Here we search 14 crystals of space group Cm that contain antimony for a density of 5.95 g/cm³, allowing 0.08 g/cm³ either way. Every calculation is a PET-OMat-S+D3(BJ) run in UPET, made for one candidate before moving on.

The table lists the candidates together with their mean atomic masses, which are already known.

| candidate | mean atomic mass (u) |
|---|---|
| BiSbS3 | 85.38 |
| Bi2Sb2TeSe3S2 | 109.01 |
| InBi2SbSe6 | 112.84 |
| BiSbSe3 | 113.53 |
| BiSb3Te6 | 133.99 |
| BiSbTe3 | 142.71 |
| InBi2SbTe4Se2 | 132.29 |
| AlGa5Sb6 | 92.18 |
| Sc2Al2GaSb5 | 82.24 |
| Sb2As2Te3S3 | 87.23 |
| Bi3SbTe5S | 141.88 |
| Ga4BiSb3 | 106.64 |
| Ga2Sb2Te3S3 | 86.19 |
| Sb4TeSe5 | 100.95 |

In earlier results for crystals of space group Cm that contain antimony, those with a higher mean atomic mass have mostly had a higher density, so we choose candidates with this in mind.

Take InBi2SbSe6 first. Its calculated density is 6.91 g/cm³. The result is above the target. The next candidate should have a lower mean atomic mass, and Sb2As2Te3S3, at 87.23 u, gives 5.67 g/cm³. From a linear estimate, a mean atomic mass of about 93.01 u should hit the target. Of the remaining crystals, AlGa5Sb6 is closest at 92.18 u, and its result is 5.31 g/cm³. Against expectation, AlGa5Sb6 moves us away from the target, so the mean atomic mass alone cannot guide the choice. We go on. Since the value is too low, we choose Ga4BiSb3, with a higher mean atomic mass of 106.64 u, and obtain 5.98 g/cm³. That matches the target of 5.95 g/cm³, so this crystal is the one sought.